## Finding the biaxial strain in the (001) plane that sets the band gap of Ba2HfTiO6 (Pmm2)

At what biaxial strain in the (001) plane does the band gap of Ba2HfTiO6 (Pmm2) reach 2.32 eV, to within 0.01 eV? We answer this with calculations using PBEsol in the unnamed plane-wave code. Runs are available at -2, -1, 0, +1 and +2 % only, so the answer must be sought among these settings.

The opening run is made at 0 %, and it returns 2.43 eV. We are above the target, but with only one point we cannot say which way to move. A run at -2 % gives 2.57 eV.

Drawing a straight line through the two most recent results, we expect the target near +1.6 %. We therefore run at +2 %, the closest setting to hand, and obtain 2.32 eV. That result is close enough to the target of 2.32 eV, and the search ends after three runs.